### The thickness of a film with (110) faces at which RbCl (CsCl type) attains a given minimum direct gap

For RbCl (CsCl type), the aim is a minimum direct gap of 4.318 eV, within 0.006 eV, by adjusting the thickness of a film with (110) faces. Each run is calculated with PBEsol in VASP. No settings other than 8.2, 11, 13.7 and 16.5 Å were accessible to the calculations.

Starting at 16.5 Å, the result is 4.355 eV.

The value from the first run, made at an extreme setting, exceeds the target. With the search thus confined to one side, 13.7 Å follows and gives 4.336 eV.

Continuing in the same direction, the run at 11 Å gives 4.316 eV.

The search thus ends after three runs, the target of 4.318 eV being met within the tolerance.

The runs described above are listed below in the order in which they were made.

\begin{tabular}{lr}
\hline
thickness (Å) & minimum direct gap (eV) \\
\hline
16.5 & 4.355 \\
13.7 & 4.336 \\
11 & 4.316 \\
\hline
\end{tabular}